Here the question is which of 11 films that contain antimony reaches a minimum direct gap of 0.873 eV within 0.040 eV, answered by calculating one candidate at a time with PBEsol in GPAW 26.7.0. Listed below is the mean nearest-neighbour distance for each candidate, as known from earlier calculations.

```
candidate         crystal structure    film  mean nearest-neighbour distance (Å)
Ga5SbAs4(100)                  Imm2   4.1 Å                                 2.44
In3SbAs2(100)                 I-4m2   6.6 Å                                 2.67
AlGaSbAs(11-20)                P3m1   4.2 Å                                 2.46
AlGa2SbAs2(010)                Imm2   8.3 Å                                 2.49
BaCd2Sb2(10-11)               P-3m1   7.3 Å                                 2.91
CaGaAgSb2(11-20)               P3m1   4.5 Å                                 2.74
Ge2Sb2Te5(100)                  P-1  10.2 Å                                 2.79
GaInSb2(11-20)                  R3m   8.9 Å                                 2.69
In2SbP(11-20)                   R3m   4.4 Å                                 2.57
Bi3SbTe3S3(010)                  Cm   6.3 Å                                 2.65
Na3Sb(0001)                P6_3/mmc  18.9 Å                                 3.09
```

Since, for films that contain antimony, a larger mean nearest-neighbour distance has mostly been found together with a smaller minimum direct gap, this trend served as a guide for the choice.

First in line is Ga5SbAs4(100), yielding 1.450 eV. As the value is above the target, CaGaAgSb2(11-20) is chosen next for its larger mean nearest-neighbour distance of 2.74 Å, and it gives 1.192 eV. Too high. A crystal with a larger mean nearest-neighbour distance is chosen, BaCd2Sb2(10-11) (2.91 Å), and gives 0.846 eV. The search thus ends with this crystal, which meets the target within the tolerance.